The change in volume per atom is calculated with PBE in Quantum ESPRESSO 7.5 for one candidate at a time, until one of 10 lithium-doped crystals gives -0.552 % within 0.100 %. From previous calculations, the distance to the site's neighbours is available for each candidate. These values are given below.

```json
[
  {"candidate": "NaBiO3", "crystal structure": "R-3", "defect": "Li-doped, cell of 30 atoms", "mean distance to neighbours (Å)": 2.42},
  {"candidate": "ZnCdSeS", "crystal structure": "P3m1", "defect": "Li-doped, cell of 36 atoms", "mean distance to neighbours (Å)": 2.55},
  {"candidate": "MgZn2O3", "crystal structure": "Cm", "defect": "Li-doped, cell of 36 atoms", "mean distance to neighbours (Å)": 2.01},
  {"candidate": "MgCdC2O6", "crystal structure": "R-3", "defect": "Li-doped, cell of 40 atoms", "mean distance to neighbours (Å)": 2.18},
  {"candidate": "CdSiO3", "crystal structure": "R32", "defect": "Li-doped, cell of 40 atoms", "mean distance to neighbours (Å)": 1.90},
  {"candidate": "TlCu2Te2", "crystal structure": "I4/mmm", "defect": "Li-doped, cell of 25 atoms", "mean distance to neighbours (Å)": 2.80},
  {"candidate": "Cu3AgO2", "crystal structure": "R-3m", "defect": "Li-doped, cell of 24 atoms", "mean distance to neighbours (Å)": 1.83},
  {"candidate": "ZrTi2Pb3O9", "crystal structure": "P4mm", "defect": "Li-doped, cell of 30 atoms", "mean distance to neighbours (Å)": 2.05},
  {"candidate": "Na2CaOF2", "crystal structure": "P4/mmm", "defect": "Li-doped, cell of 24 atoms", "mean distance to neighbours (Å)": 2.16},
  {"candidate": "NaV2O4", "crystal structure": "P2/m", "defect": "Li-doped, cell of 28 atoms", "mean distance to neighbours (Å)": 2.39}
]
```

Among lithium-doped crystals, a larger distance to the site's neighbours has mostly been found together with a larger change in volume per atom in earlier calculations, and the search is guided accordingly.

1. A change in volume per atom of -2.029 % is obtained for Li-doped NaBiO3, the first candidate.
2. Since the value is too low, Li-doped TlCu2Te2 is calculated next for its larger distance to the site's neighbours of 2.80 Å. The result is 0.911 %.
3. A straight line through the last two results puts the target at a distance to the site's neighbours of about 2.61 Å. Li-doped ZnCdSeS comes nearest among those left (2.55 Å) and gives -0.113 %.

The search was ended without a match. From the results obtained and the rule applied in the search, the wanted crystal is expected to have a distance to the site's neighbours between 2.42 Å and 2.55 Å, but none of the untried candidates falls in this range. The closest value was found for Li-doped ZnCdSeS, at -0.113 %.